Finding the biaxial strain in the (0001) plane at which MgCdSeS (P3m1) reaches a target band gap

The question here is at which biaxial strain in the (0001) plane the band gap of MgCdSeS (P3m1) reaches 1.551 eV, within 0.020 eV. Calculations with PBEsol in GPAW are used to answer it. Within this work, runs are possible at -0.75, 0, +0.75 and +1.5 % and at no other settings.

The first run, at −0.75 %, gives 1.629 eV. A value that is too high at an end of the range leaves just one direction to go. So the search moves to 0 %. This run gives 1.619 eV. The direction was right but the step too small, so the run continues further at +0.75 %, which yields 1.592 eV. A straight line through the last two runs reaches the target at about +1.89 %. The nearest available setting is +1.5 %, and it gives 1.511 eV. Between the neighbouring settings +0.75 % and +1.5 %, the results bracket the target of 1.551 eV without either falling inside the tolerance. The search therefore finds no suitable setting. Closest is +1.5 %, which gives 1.511 eV, and a straight line between the two results meets the target at about +1.13 %.